### Searching among crystals of space group P4/mmm for a target phonon-limited resistivity at 300 K

We want a crystal with a phonon-limited resistivity at 300 K of 14.3 μΩ cm, within 0.5 μΩ cm, from a list of 8 crystals of space group P4/mmm. Method: r2SCAN, program: unnamed code, one candidate per run.

The table below gives the Drude plasma energy of each candidate, taken from earlier calculations.

| candidate | Drude plasma energy (eV) |
|---|---|
| InAu2Pd | 6.8 |
| Ti3Ru2Mo | 5.6 |
| Cu5Ag | 8.7 |
| Al3Ni2Pt | 6.8 |
| Al2CuIr | 5.7 |
| HfNbC2 | 6.2 |
| ZnPd | 7.4 |
| AuPdSn4 | 6.9 |

Earlier work on crystals of space group P4/mmm suggests a rule of thumb: where the Drude plasma energy is higher, the phonon-limited resistivity at 300 K is mostly lower. We follow it here.

Starting with InAu2Pd: 13.3 μΩ cm. Too low, so we chose Al2CuIr, with a lower Drude plasma energy of 5.7 eV. It gives 10.6 μΩ cm. That went the wrong way for Al2CuIr. Drude plasma energy clearly isn't the whole story, but the search goes on. To bring the value up, the next candidate has a lower Drude plasma energy: Ti3Ru2Mo (5.6 eV). The result is 14.0 μΩ cm. This one fits 14.3 μΩ cm within the tolerance, so the search ends here after three runs.